# A crystal with a target formation energy among crystals that contain indium

I wanted to find, among 13 crystals that contain indium, one with a formation energy of -0.1909 eV/atom give or take 0.0200 eV/atom. Each candidate was calculated in turn with PBEsol in VASP. Earlier calculations give the mean nearest-neighbour distance of each candidate, listed in the table below.

```
candidate,mean nearest-neighbour distance (Å)
Al3InAs2N2 (P-4m2),2.16
InAu2 (I4/mmm),2.82
Ga2InN3 (Cm),1.98
AlIn4Sb5 (Imm2),2.76
Al5InAs3N3 (P3m1),2.09
In5SbAs2P2 (I-4m2),2.62
ScInN2 (Amm2),2.25
In3Sb2As (I-4m2),2.74
GaInBi2Se6 (P-6m2),2.67
AlIn2Sb3 (C222_1),2.72
In3AuAs2Se2 (P-4m2),2.61
AlIn5Ni3 (P3m1),2.58
InCuPI (I2_12_12_1),2.42
```

Earlier results for crystals that contain indium suggest that the formation energy is mostly higher when the mean nearest-neighbour distance is larger. That guided my choice. The first candidate is Ga2InN3, and its formation energy comes out as -0.3708 eV/atom. To bring the value up, ScInN2 is chosen for its larger mean nearest-neighbour distance (2.25 Å). Result: -0.9224 eV/atom. That result for ScInN2 goes against the trend, so the mean nearest-neighbour distance alone doesn't decide it. I continued from this point. To bring the value up, InAu2 is chosen for its larger mean nearest-neighbour distance (2.82 Å). Result: -0.1571 eV/atom. Linearly, the last two results point to a mean nearest-neighbour distance of about 2.79 Å. The nearest remaining crystal is AlIn4Sb5 with 2.76 Å. It comes out at -0.0756 eV/atom. That result for AlIn4Sb5 goes against the trend, so the mean nearest-neighbour distance alone doesn't decide it. I continued from this point. With the value too high, the next candidate is In5SbAs2P2, with a smaller mean nearest-neighbour distance (2.62 Å). It yields -0.1475 eV/atom. A straight line through the last two results puts the target at a mean nearest-neighbour distance of about 2.54 Å. Of the candidates left, AlIn5Ni3 comes nearest with 2.58 Å, and it gives -0.1773 eV/atom. This crystal is the one I was searching for.